# Density of W4SeS7 (Cm) as a function of biaxial strain in the (100) plane

At what biaxial strain in the (100) plane is the density of W4SeS7 (Cm) equal to 8.202 g/cm³, within 0.030 g/cm³? r2SCAN+D3(BJ) calculations in VASP give the answer. The search is limited to -3, -2, -1 and 0 %, as runs at other settings are not possible.

Starting at 0 % gives 7.857 g/cm³. -1 % comes next, because stretching a crystal usually lowers its density and the value so far is too low. It gives 7.990 g/cm³.

A straight line through the last two runs reaches the target at about -2.6 %. The nearest available setting is -3 %, which gives 8.257 g/cm³. The target sits between the runs at -3 % and -1 %, so the next run is at -2 %, with 8.122 g/cm³. No available setting reaches 8.202 g/cm³ within the tolerance. The results for -3 % and -2 %, which are neighbours, enclose it. Of these, -3 % is closer, giving 8.257 g/cm³. Drawing a straight line between them, the target is met near -2.6 %.